A target lattice parameter c for Ni3PdSi3Ge (Pm) and the pressure that yields it

At which pressure does the lattice parameter c of Ni3PdSi3Ge (Pm) reach 5.764 Å, within 0.010 Å? We answer this with calculations using PBE in VASP. The runs are limited to 0, 4, 8, 12 and 16 GPa.

The first run is at 0 GPa. It gives 5.861 Å. The result so far is too high. We know that pressure usually shortens the lattice parameters. So the next run uses 8 GPa. It gives 5.758 Å. The result agrees with 5.764 Å within the tolerance. The search ends after two runs. The runs can be interpolated. Exactly 5.764 Å then corresponds to about 7.53 GPa.